Calculations with PBEsol in the unnamed plane-wave code are used to find which of 9 crystals of space group Pm-3n reaches a shear modulus of 101.83 GPa, within 3.00 GPa. We go through the candidates one by one. Before we begin, it helps to see what is known. Earlier calculations give the following formation energies for the candidates.

| candidate | formation energy (eV/atom) |
|---|---|
| Mn3Ge | -0.083 |
| Ta3Pt | -0.426 |
| Mo3Ge | -0.204 |
| Ti3Cu | -0.083 |
| Mn3As | -0.017 |
| V3Ni | -0.177 |
| Ta3Ir | -0.476 |
| RhMo3 | -0.012 |
| Nb3Ir | -0.428 |

We can make use of earlier results for crystals of space group Pm-3n. In those, the formation energy and the shear modulus mostly move in opposite directions, so a higher formation energy points to a lower shear modulus.

1. The search opens with Mn3Ge, whose shear modulus turns out to be 84.31 GPa.
2. That is too low, so next we pick a crystal with a lower formation energy: Mo3Ge, at -0.204 eV/atom. It gives 129.52 GPa.
3. From the last two points, a straight line gives a formation energy of about -0.130 eV/atom for the target. We pick V3Ni, whose formation energy of -0.177 eV/atom is nearest, and obtain 103.78 GPa.

This is within the tolerance of the target, so this crystal is the one we were looking for.